## Selection from crystals of space group Cm by volume per atom

Calculations with PET-OMAD-S in UPET were performed for one candidate at a time, to identify which of 14 crystals of space group Cm has a volume per atom of 22.5 Å³ within 0.6 Å³. The candidates and their known values of mean atomic mass are given in the table below.

| candidate | mean atomic mass (u) |
|---|---|
| AlGa4InAs6 | 73 |
| Al3GaSb3As | 74 |
| Si5Ge3 | 45 |
| NbMoAs4 | 81 |
| Sb2As2Te5Se | 111 |
| ZnHg3Te2S2 | 123 |
| Al3Ga3PN5 | 33 |
| AlB5P2N4 | 17 |
| Zn2Cd3S5 | 63 |
| ZnCd4Se5 | 91 |
| AlGa4InP6 | 51 |
| Sc4AlInSb6 | 88 |
| Ta2W3Si5Ge5 | 94 |
| Zn3Cd3SeS5 | 64 |

For crystals of space group Cm, earlier results indicate that the volume per atom tends to be larger when the mean atomic mass is higher. This was used to select the next candidate. For Si5Ge3, the first candidate, the calculated volume per atom is 20.9 Å³. The value lies below the target. AlGa4InP6, whose mean atomic mass is higher at 51 u, was calculated next and gives 21.0 Å³. The result is too low. The next candidate, Zn2Cd3S5, has a higher mean atomic mass (63 u) and gives 22.4 Å³. The result matches the target of 22.5 Å³ within the tolerance, so this is the crystal sought.